### Finding the share of Se replaced by S at which La2Se2O (P2_1/c) attains a chosen density

At what share of Se replaced by S does La2Se2O (P2_1/c) reach a density of 5.351 g/cm³, within 0.040 g/cm³? I addressed this with a series of MACE-MPA-0 calculations in MACE. Calculations can be carried out only at the following settings: 0, 12.5, 62.5, 87.5 and 100 %.

The initial calculation at 62.5 % resulted in 5.559 g/cm³.

The result is too high, but one point cannot show the direction of change, so I added a run at 87.5 %. This gave 5.343 g/cm³.

With this value inside the tolerance, I stopped the search after two runs in total.

Between the computed settings, 5.351 g/cm³ would be reached exactly at approximately 86.6 %.